# Looking through crystals that contain lanthanum for the right density

Here is the search for a density of 6.37 g/cm³, within 0.08 g/cm³, among 9 crystals that contain lanthanum. Each candidate was calculated in turn with MACE-MPA-0 in MACE 0.3.16. Below is the mean atomic mass of each candidate, which was known beforehand.

```
candidate      structure  mean atomic mass (u)
CsLaSn2O6          I-42m                  60.5
LaAs2               Cmce                  96.3
LaCo2SiGe           I4mm                  71.5
LaPd2As2          I4/mmm                 100.3
La2TiPtS6          Fm-3m                  71.3
LaYSb2              R-3m                 117.8
Sr3LaTaAl3O12       Amm2                  42.8
KLaZr2O6            Amm2                  45.6
K2LaNdO4           I-4m2                  53.2
```

The guide here was a trend from earlier results for crystals that contain lanthanum, in which a higher mean atomic mass mostly comes with a higher density.

First up was K2LaNdO4, with a result of 4.91 g/cm³. To bring the value up, I chose LaAs2, with a higher mean atomic mass of 96.3 u, and it gave 6.35 g/cm³. This one fits, and the search ended after two runs.